To find which of 11 crystals that contain lead reaches a Fermi velocity of 6.4 ×10⁵ m/s within 0.4 ×10⁵ m/s, the candidates are calculated in turn with PBEsol in VASP. Previous calculations have determined the mean nearest-neighbour distance of each candidate. These values are collected in the table below.

| candidate | structure | mean nearest-neighbour distance (Å) |
|---|---|---|
| InPbS2 | P4/mmm | 2.879 |
| MgPbAsP | R3m | 2.582 |
| NaInPtPb | F-43m | 2.978 |
| InPb | R-3m | 3.389 |
| PbBi | P4/mmm | 3.458 |
| VSnPbC | P3m1 | 2.210 |
| ZnNi2Pb | Heusler | 2.640 |
| Ni2RuPb | Heusler | 2.627 |
| PbSb | WC type | 3.344 |
| MnCo2Pb | Heusler | 2.601 |
| SrMg2Pb | P4/mmm | 3.276 |

Previous results for crystals that contain lead point to a common trend, in which candidates with a larger mean nearest-neighbour distance mostly have a higher Fermi velocity. This trend is used to pick the next candidate.

For the first candidate, ZnNi2Pb, the calculation gives 5.9 ×10⁵ m/s. Since the value is too low, a candidate with a larger mean nearest-neighbour distance is chosen next. This is InPbS2, whose mean nearest-neighbour distance is 2.879 Å, and its result is 6.3 ×10⁵ m/s. That meets the target of 6.4 ×10⁵ m/s within the tolerance, and the search stops after two runs.